**Finding the biaxial strain in the (010) plane at which Fe3Ni2AgPt6 (C2/m) reaches a target mean nearest-neighbour distance**

We want the biaxial strain in the (010) plane at which Fe3Ni2AgPt6 (C2/m) has a mean nearest-neighbour distance of 2.6821 Å. A tolerance of 0.0030 Å is allowed. The runs use PBE in VASP. Only -2.4, -1.2, 0, +1.2 and +2.4 % can be used as settings.

First run: 0 %. Result: 2.6524 Å. We try +2.4 % next, because the value is too low and stretching a crystal usually moves its atoms apart. The run gives 2.6833 Å. This meets the target of 2.6821 Å. The search took two runs. An exact value of 2.6821 Å would need about +2.31 %, by interpolation between the runs.